## Finding the biaxial strain in the (111) plane that gives YB6 (Pm-3m) a wanted volume per atom

At which biaxial strain in the (111) plane does YB6 (Pm-3m) have a volume per atom of 9.88 Å³, within 0.01 Å³? To find out, we run r2SCAN calculations in GPAW 26.7.0 at several settings. Here the available settings are 0, +0.75, +1.5 and +2.25 %, and results exist for no others.

The search opens with a run at 0 %, which gives 9.76 Å³.
As the value we have is too low, we use the fact that stretching a crystal usually gives it more volume to decide where to go next. This points to +0.75 %, for which the calculation gives 9.81 Å³.
A linear estimate based on the last two runs gives about +1.80 %. The nearest possible setting, +1.5 %, yields 9.87 Å³.
That is close enough to the target, and the search is complete after three runs.